### Searching crystals that contain cobalt for a given density

This entry searches 13 crystals that contain cobalt for a density of 9.115 g/cm³ within 0.200 g/cm³, calculating one candidate at a time by PBEsol in Quantum ESPRESSO.

For every candidate I already have the mean atomic mass, as the following table shows.

| candidate | mean atomic mass (u) |
|---|---|
| LaHfCoAu (Amm2) | 143.3 |
| TaCoRhRu (Pmmm) | 111.0 |
| V2CoPtSi4 (Pm) | 58.5 |
| MnFeCoPd (Pmmm) | 69.0 |
| MnCoAg2O4 (P-3m1) | 49.2 |
| MnFe2Co2 (Fmmm) | 56.9 |
| MnFeCo3Ni3 (P-4m2) | 58.0 |
| TiCo6Si3Ge3 (P6mm) | 54.1 |
| MnCo3Ni3Pt (P-4m2) | 75.4 |
| AlCo2Ag (Heusler) | 63.2 |
| Al2CoAg (P4/mmm) | 55.2 |
| Sc3CoB2C2 (Imm2) | 29.9 |
| SrCoNO2 (P4/mmm) | 38.5 |

For crystals that contain cobalt, earlier results show that a higher density mostly comes with a higher mean atomic mass. This guides my choice among the candidates.

A first calculation, for MnFe2Co2, gives a density of 8.635 g/cm³. The value falls short of the target. Next comes V2CoPtSi4, with a higher mean atomic mass of 58.5 u, and it gives 7.463 g/cm³. The result for V2CoPtSi4 moved away from the target, against the rule of thumb, so mean atomic mass is not all that counts. I continue the search. Since the result lies below the target, I choose a candidate with a higher mean atomic mass. It is MnCo3Ni3Pt (75.4 u), and the result is 11.168 g/cm³. A linear estimate from the last two results places the target near a mean atomic mass of 66.0 u. The closest remaining candidate is AlCo2Ag (63.2 u). It gives 8.384 g/cm³. From the last two results, a straight line points to a mean atomic mass of about 66.4 u. I take MnFeCoPd, whose mean atomic mass of 69.0 u is the closest remaining, and get 9.045 g/cm³. With this result the crystal matches the target, and I stop.